## Search for the pressure that gives AlAs (zinc blende) a target change in volume per atom

The question is at which pressure the change in volume per atom of AlAs (zinc blende) reaches -2.56 %, within 0.10 %. Calculations with PBEsol in VASP 6.6.1 answer it. Only the settings 0.5, 1, 1.5 and 2 GPa are available for runs.

Run 1: 0.5 GPa. Result: -0.68 %.
Run 1 used the outermost setting. The value was above the target. Settings past this end do not exist. The search therefore continues inward with 1 GPa. This run gives -1.33 %.
A straight line through the last two runs reaches the target at about 1.95 GPa. The nearest available setting is 2 GPa. It gives -2.58 %.
The tolerance is met. The search concludes with three runs in total.

The table below lists all runs described above, in the order in which they were made.

| pressure (GPa) | change in volume (%) |
|---|---|
| 0.5 | -0.68 |
| 1 | -1.33 |
| 2 | -2.58 |